This entry tracks the search for the biaxial strain in the (10-10) plane that brings the Fermi velocity of Cd (hcp) to 12.174 ×10⁵ m/s, within 0.010 ×10⁵ m/s, using PBE calculations in SIESTA. Runs exist for -1.5, -0.75, 0, +0.75 and +1.5 % and for no other settings.

At -1.5 %, the first result is 12.380 ×10⁵ m/s. An extreme setting was tried first. The value there is too high. Only one direction is left open. Setting -0.75 % is run next. It yields 12.280 ×10⁵ m/s. From the last two runs, a linear estimate gives roughly +0.04 %. The next run is at 0 %, the nearest available, and gives 12.239 ×10⁵ m/s. Going by a straight line through the last two runs, the target should be at about +1.19 %. Running at the nearest setting, +1.5 %, gives 12.126 ×10⁵ m/s. A linear estimate from the last two runs points to about +0.86 %. We use +0.75 %, the closest setting available, and get 12.177 ×10⁵ m/s. That result is within the tolerance, which ends the search.